### Search over pressure for the target Poisson's ratio of ZnCO3 (R-3c)

This search looks for the pressure at which the Poisson's ratio of ZnCO3 (R-3c) comes to 0.329, within 0.001, using PBEsol in VASP 6.6.1. The search is limited to the settings 0, 2.5, 5 and 10 GPa.

We start at 0 GPa and obtain 0.315. Because the first run already sits at an extreme setting and its value is too low, the search can only move in one direction. The next run takes 2.5 GPa and yields 0.319. A straight line through the two latest results meets the target near 8.8 GPa, so the next run uses 10 GPa and returns 0.330. That is within the tolerance, which ends the search after three runs.